# Going through crystals of space group P-4m2 for one with the wanted minimum direct gap

Goal: find which of 9 crystals of space group P-4m2 has a minimum direct gap of 2.678 eV, within 0.080 eV. We calculate the minimum direct gap one candidate at a time with revTPSS in VASP. For a start, here is the volume per atom of each candidate from earlier calculations.

```
candidate  volume per atom (Å³)
LaNbO4                    12.60
TaAlO4                     9.88
In2AsP                    27.20
ZrTiO4                    10.60
NbAlO4                     9.87
InBN2                     10.06
Ga2AsP                    21.54
HfSnO4                    11.25
GaAlN2                    11.01
```

Earlier work on crystals of space group P-4m2 suggests a rule of thumb: where the volume per atom is larger, the minimum direct gap is mostly smaller. We follow it here. TaAlO4 goes first and gives 3.076 eV. Too high, so we chose LaNbO4, with a larger volume per atom of 12.60 Å³. It gives 2.089 eV. The linear estimate points to a volume per atom of about 10.98 Å³. Closest among the rest is GaAlN2, with 11.01 Å³. Result: 2.676 eV. That matches 2.678 eV within the tolerance, so this is our crystal.